Which share of Se replaced by S brings the electronic permittivity of Li2Se (antifluorite) to 4.418, give or take 0.020? The answer comes from PBEsol calculations in VASP 6.6.1. At present, the runs are limited to 0, 25, 50, 75 and 100 %.

At 100 %, the starting run gives 3.976. A first run at the edge of the range gave a value that was too low. Because settings remain on one side only, 50 % is tried next. It gives 4.207. A straight line through the last two runs reaches the target at about 4 %. The nearest available setting is 0 %, which gives 4.428. With the target of 4.418 met within the tolerance, the search ends.